Calculations with PBE+D3(BJ), performed in VASP, are used to locate the pressure at which HfSnS4 (P-3m1) has a refractive index of 2.937, within 0.006. Calculations are available only at the following settings: 0, 0.5, 1 and 2 GPa.

A first calculation at 2 GPa yields 2.995. With the extreme setting of the first run giving too high a result, every remaining candidate lay on a single side of it. Of these, 0.5 GPa was tried next, and the calculation returned 2.908. A linear estimate from the two most recent results points to roughly 1.00 GPa. The closest setting that can be used is 1 GPa, and it yields 2.940. This meets the target within the tolerance, and three runs were needed in all.